### Screening crystals that contain mercury by maximum atomic spin moment

Using PBE in VASP 6.6.1, we search 11 crystals that contain mercury for one with a maximum atomic spin moment of 3.870 μB, allowing a deviation of 0.090 μB. Candidates are calculated one at a time. The density of states near the Fermi level of each candidate is known from earlier calculations and is listed below.

| candidate | structure | DOS within 0.2 eV of the Fermi level (states/eV per atom) |
|---|---|---|
| Mn2HgIr4Ge | R-3m | 0.60 |
| Ba2MnHgS4 | P4/mmm | 0.24 |
| CdCo2Hg | Heusler | 1.89 |
| LiErHg2 | Heusler | 1.80 |
| Mn2HgGe | Pmmm | 0.74 |
| CdFe2Hg | Heusler | 1.82 |
| CuHgC2O6 | R-3 | 0.46 |
| Mn2Co4HgGe | R-3m | 0.77 |
| Mn2Fe4HgGe | R-3m | 1.42 |
| Mn2Ni4HgGe | R-3m | 0.68 |
| Mn6Hg2CN | P4/mmm | 0.66 |

For crystals that contain mercury, a higher density of states near the Fermi level has mostly gone together with a smaller maximum atomic spin moment in earlier results, and this helps us decide which candidate to try. For Mn2HgIr4Ge, the first candidate, the calculated maximum atomic spin moment is 3.461 μB. The value lies below the target. We therefore choose a crystal with a lower density of states near the Fermi level, namely CuHgC2O6 (0.46 states/eV per atom), which gives 0.602 μB. The result for CuHgC2O6 moved away from the target, against the rule of thumb. So the density of states near the Fermi level is not all that counts. The search goes on. Since the result is below the target, we look for a lower density of states near the Fermi level. Ba2MnHgS4, at 0.24 states/eV per atom, gives 3.830 μB. With a result this close to 3.870 μB, this crystal is the answer, found after three runs.